We search among 16 crystals that contain tungsten for one with a density of 6.9 g/cm³ within 0.3 g/cm³, computing one candidate after the other with MACE-MPA-0 in MACE. For each candidate, the mean atomic mass is already known:

| candidate | mean atomic mass (u) |
|---|---|
| HfWN2 (P-6) | 97.6 |
| MnW (Cmmm) | 119.4 |
| WMoSi4 (P4/mmm) | 65.4 |
| HfTi2WO8 (Imm2) | 48.8 |
| MgWO4 (P2/c) | 45.4 |
| TiCo8W3 (P-4m2) | 89.2 |
| Ta3W3N4 (P4mm) | 115.0 |
| WMo (R3) | 139.9 |
| TiNi4W (C2/m) | 77.7 |
| CrWMo2N4 (P-3m1) | 60.5 |
| TaWSi4 (C2/m) | 79.5 |
| HfNbW2C4 (Pmm2) | 85.9 |
| ZrAlWC (P6_3mc) | 78.5 |
| Hf2W3N5 (I4/mmm) | 97.9 |
| TiWSi4 (P4/nmm) | 57.3 |
| Al7CoW4 (Imm2) | 81.9 |

We let earlier results guide the choice: for crystals that contain tungsten, the density is mostly higher where the mean atomic mass is higher. First we compute CrWMo2N4 and find a density of 10.4 g/cm³. That is too high, so we take a crystal with a lower mean atomic mass: MgWO4, with 45.4 u. It gives 6.5 g/cm³. Fitting a straight line to the last two results places the target at a mean atomic mass of about 46.9 u. HfTi2WO8, at 48.8 u, is the closest of those left, and its result is 6.9 g/cm³. That matches the target 6.9 g/cm³ within the tolerance, and the search stops at this crystal after three runs.